# Screening crystals of two elements by minimum direct gap

Candidates from a set of 12 crystals of two elements are calculated one at a time with HSE06+D3(BJ) in VASP 6.6.1, until one shows a minimum direct gap of 2.12 eV within 0.07 eV. The table below lists the mean nearest-neighbour distance of each candidate from earlier calculations.

```
candidate  structure  mean nearest-neighbour distance (Å)
CS2           rutile                                1.540
WO2              R3m                                2.025
MoO2             R3m                                2.008
CrO2             R3m                                1.871
CdSe       NiAs type                                2.811
TiO2             R3m                                1.979
Se2C          rutile                                1.684
ZnS           P6_222                                2.353
HgS           P3_221                                2.386
InS              R3m                                2.500
CdSe        wurtzite                                2.621
CdSe        P6_3/mmc                                2.620
```

For crystals of two elements, earlier results link a larger mean nearest-neighbour distance to a smaller minimum direct gap in most cases, which directs the search.

We start with WO2, whose minimum direct gap comes out at 2.34 eV. The value exceeds the target, and we choose HgS, whose mean nearest-neighbour distance is larger at 2.386 Å. It gives 2.14 eV. This crystal is the one sought, and the search ends.